# Finding the right shear strain between [001] and [010] for the mean nearest-neighbour distance of ZrHfTi4N6 (C2)

In this part we want to find the shear strain between [001] and [010] at which the mean nearest-neighbour distance of ZrHfTi4N6 (C2) reaches 2.119 Å, within 0.001 Å. To answer this we ran calculations with PBEsol in VASP. Our choice was restricted to the settings we could actually run, which were 0, +1.12, +2.25 and +3.38 %.

We started at 0 % and got 2.122 Å. The value from the first run, at the extreme setting, was too high. With only one direction left to go, we moved on to +1.12 %. This run gave 2.119 Å. This meets the target of 2.119 Å within the tolerance, which ends the search.